**Which pressure brings Pb (fcc) to the wanted mean nearest-neighbour distance**

To find the pressure at which the mean nearest-neighbour distance of Pb (fcc) comes to 3.439 Å (within 0.005 Å), I did a series of PET-OMAD-S calculations with UPET 0.3.1. Keep in mind that the calculations can only be done at 0, 1, 2 and 4 GPa.

The run at 0 GPa came first, with 3.490 Å. With the current value too high, and given that pressure usually brings the atoms closer together, the sensible next step was 2 GPa. It produced 3.437 Å. Since that falls inside the tolerance, no further runs were needed. In total it took two runs.